Screening of crystals of three elements with respect to formation energy

Which of 14 crystals of three elements has a formation energy of -2.729 eV/atom, within 0.040 eV/atom, was determined by calculating the formation energy of the candidates one by one with PBE in Quantum ESPRESSO.

The following table gives the known mean atomic mass for each candidate.

```
candidate     structure  mean atomic mass (u)
TiSiO4             Pnc2                    23
Pb6SeS5            P2/m                   124
Fe2PdPt            P4mm                   103
In3Sb2P            P3m1                   103
Al2BiAs             R3m                    84
Hf3NbC4           Pm-3m                    85
CoNi6Pt          P4/mmm                    76
SnPTe3           P2_1/c                   106
TaMoN2             Imm2                    76
Zr3Nb2C5         I4/mmm                    52
Li2SO            P6_3mc                    15
CrCdO2             Cmmm                    49
Ti3Al2Cu           P2/m                    44
SrCuSb     half-Heusler                    91
```

Candidates were selected with the help of earlier results for crystals of three elements, which show that a higher mean atomic mass mostly coincides with a higher formation energy. The search was started with Pb6SeS5, giving -0.557 eV/atom. Since the value exceeded the target, TiSiO4, with a lower mean atomic mass of 23 u, was calculated next, yielding -2.752 eV/atom. This crystal matches the target of -2.729 eV/atom within the tolerance and was accordingly taken as the result of the search.